Calculations with PBE, performed in VASP 6.6.1, were used to establish at which volume per atom the pressure of OsBi (rock salt) came to −6.6 GPa within a tolerance of 0.8 GPa. No settings other than 20.652, 21.281, 22.291, 22.729 and 23.384 Å³ could be used for the runs.

At 22.291 Å³, the initial calculation yielded −2.2 GPa. The current value was too high, and because a smaller volume means a higher pressure, the search turned to the side this implied. At 22.729 Å³ the result was −4.4 GPa. A linear estimate put the target at approximately 23.17 Å³. The closest setting that could be used was 23.384 Å³, where the result was −7.0 GPa. This value satisfied the tolerance set for the target, and the search finished after three runs in total.